# Progress on adjusting biaxial strain in the (001) plane to bring the Fermi velocity of Ti3Zn (Pmm2) to a target value

Using LDA (VWN) in FLEUR MaX-R8.1, we search for the biaxial strain in the (001) plane that brings the Fermi velocity of Ti3Zn (Pmm2) to 1.50 ×10⁵ m/s, accepting any result within 0.01 ×10⁵ m/s. We did not relax the structures with the same method. They had been relaxed with PBEsol before these calculations. The calculations can be done at -1.5, -0.75, 0, +0.75 and +1.5 % and at no other settings.

A first run at 0 % yields 1.53 ×10⁵ m/s. This is too high. A single run says nothing about which way the value moves, so we tried -0.75 % as well and got 1.56 ×10⁵ m/s.

Drawing a straight line through the last two results puts the target at roughly +0.75 %. The next run was therefore at +0.75 %, the nearest available setting, and gives 1.50 ×10⁵ m/s. We stop here. At +0.75 % the result is 1.50 ×10⁵ m/s, close enough to 1.50 ×10⁵ m/s, and three runs were needed.